Calculations with PBE in GPAW were used to determine at which share of In replaced by Ga the formation energy of In8Se5S3 (single layer) comes to -0.62 eV/atom, within 0.01 eV/atom. Runs are available at 0, 25, 50, 87.5 and 100 % and at no other settings, which means the setting in question can only be one of these.

The search begins at 87.5 %, where the result is -0.60 eV/atom.

This is too high, and since one run alone does not show which way to go, a second run is made at 100 %, giving -0.62 eV/atom. Since the value is within the tolerance, the search ends at this run, having used two runs in total.